Finding the pressure that gives ZnPbSeS (P3m1) a chosen band gap

For ZnPbSeS (P3m1), the band gap depends on the pressure. We look for the setting that gives 0.56 eV, within 0.02 eV, using PBE in GPAW. Runs can only be made at 0, 2, 4 and 6 GPa.

The search begins at 2 GPa, and this run gives 0.71 eV. The result is too high, but one point alone does not show the direction. A second run at 4 GPa gives 0.60 eV.

Still short of the target, we push on in the same direction. At 6 GPa the value is 0.51 eV. No available setting meets the target. Between the neighbours 4 GPa and 6 GPa the result crosses 0.56 eV, but both miss it by more than the tolerance. The nearer one is 4 GPa, which gives 0.60 eV. Drawing a straight line between them, we would expect the target at about 4.9 GPa.